Runs with r2SCAN in the unnamed code determine at which share of Ge replaced by Li the lattice parameter c of Ge (P6_3/mmc) comes to 14.47 Å, within 0.07 Å. No settings other than 0, 1.39, 3.12 and 12.5 % are available for runs.

The search starts at 3.12 %, with a result of 13.23 Å.

Too low. With one run the direction is unknown, so a second run is made at 12.5 %: 14.46 Å. That is close enough to the target, so the search stops here.